Screening crystals that contain indium for a prescribed band gap

Among 12 crystals that contain indium, we seek one with a band gap of 1.582 eV within 0.100 eV. The band gap is calculated for one candidate at a time with rev-vdW-DF2 in CP2K. Prior to these calculations, all structures had been relaxed using PBE. For every candidate, the mean atomic mass is available beforehand and is summarized in the table.

```
candidate            mean atomic mass (u)
In6PN5 (Cm)                         65.83
Ga4InAs2P3 (R3m)                    63.65
InAuTeSe (R3m)                     129.59
AlInAs2 (P-4m2)                     72.91
ScInS3 (P6_3/mmc)                   51.19
In2Si2O7 (C2/m)                     36.16
Y2InN3 (C2/m)                       55.78
ScAl2InN4 (R-3m)                    33.72
Ga2In3Te3Se2 (C2/m)                102.46
AlIn2AsP2 (Imm2)                    65.58
In5As3P2 (R3m)                      86.08
ScAlGaInO6 (R3)                     35.25
```

As earlier results for crystals that contain indium show, candidates whose mean atomic mass is higher usually have a band gap that is smaller. The search is steered by this trend.

The initial candidate, InAuTeSe, returns a band gap of 0.000 eV.

With the result too low, In5As3P2 is selected for its lower mean atomic mass (86.08 u). Its calculated value is 0.000 eV.

The value lies below the target. The next candidate, In2Si2O7, has a lower mean atomic mass of 36.16 u and gives 2.583 eV.

A linear estimate places the target at a mean atomic mass of about 55.51 u. Among the candidates still available, Y2InN3 (55.78 u) lies nearest and returns 1.567 eV.

This crystal is therefore the one sought, and the search ends after four runs.